**Finding the share of Sn replaced by Ge at which Si5Sn3 (Cm) reaches the wanted mean nearest-neighbour distance**

The task is to find the share of Sn replaced by Ge giving Si5Sn3 (Cm) a mean nearest-neighbour distance of 2.391 Å, to within 0.004 Å. Runs are done with PET-OMAD-S in UPET. Only the settings 0, 33.3, 66.7, 83.3 and 100 % are available for runs.

The first result, at 33.3 %, is 2.413 Å. This is too high, and one run does not show which way to go, so a second run follows at 83.3 %. It gives 2.375 Å. A linear estimate from the last two runs puts the target near 62 %. We run at 66.7 %, the closest available setting, and get 2.388 Å. The result meets the target of 2.391 Å within tolerance, and the search is complete.